## Determination of the biaxial strain in the (0001) plane at which GaIn3Se3S (P3m1) attains a prescribed volume per atom

At which biaxial strain in the (0001) plane does the volume per atom of GaIn3Se3S (P3m1) come to 26.785 Å³, within 0.040 Å³? Calculations with PBE+D3(BJ), carried out in GPAW, are used to answer this. A run may be performed at each of the settings -2.4, -1.6, -0.8 and 0 %, but at no other setting.

At 0 %, the first calculation yields 27.069 Å³.

With the value too high, the choice of the next setting follows from physics: stretching a crystal usually gives it more volume. The run at -1.6 % gives 26.495 Å³.

Taking the last two runs and assuming a straight line, the target is expected near -0.79 %. The nearest possible setting is -0.8 %, and it gives 26.782 Å³.

The target is thus met within the tolerance, and the search concludes after three runs.